The aim is to find the thickness of a film with (110) faces at which InN (zinc blende) has an ionisation energy of 5.276 eV within 0.010 eV, using PBEsol calculations in Quantum ESPRESSO. Runs are available only at 3.5, 7.1, 10.6 and 14.1 Å.

A first calculation at 14.1 Å yields 5.250 eV. With the first run at an end of the range and its result too low, the remaining candidates lie on one side. 7.1 Å is run next and gives 5.357 eV. Since the runs at 7.1 Å and 14.1 Å bracket the target, 10.6 Å is tried next and gives 5.282 eV. The result matches the target of 5.276 eV within the tolerance, so the search stops after three runs.